Log: screening films with (010) faces by ionisation energy

Goal: among 11 films with (010) faces, one with an ionisation energy of 7.1 eV, within 0.2 eV. I run HSE03 in VASP on the candidates one after the other. Geometries: relaxed earlier with PBE, then kept fixed for these calculations. Listing the band gap of each candidate, taken from calculations done before:

```
candidate        crystal structure              film  band gap (eV)
SiGe(010)                     Imm2  17.8 Å, H-capped          1.307
HfO2(010)                   P2_1/c             5.2 Å          2.882
TiGeO4(010)                   Cmmm            16.3 Å          2.340
SiGeN2O(010)                    Cm             7.5 Å          2.536
Ba3Cd2Sb4(010)                C2/m             4.9 Å          0.877
Al2In3As4P(010)                 Cm             6.3 Å          0.987
SiO2(010)                   Pna2_1            14.3 Å          5.159
Sc2GeTe3Se(010)               Imm2             8.8 Å          1.028
ZrHfO4(010)                   Pmmn             3.6 Å          4.965
TeO2(010)               P2_12_12_1             5.1 Å          4.031
GaIn2SbAs2(010)               Imm2            13.1 Å          0.879
```

From what I have seen before for films with (010) faces, the band gap and the ionisation energy tend to rise together. I pick candidates on that basis. First run: Al2In3As4P(010), with an ionisation energy of 5.5 eV. That falls short, so I went to a larger band gap with SiGeN2O(010) (2.536 eV): 7.2 eV. That matches 7.1 eV within tolerance, so I have my crystal.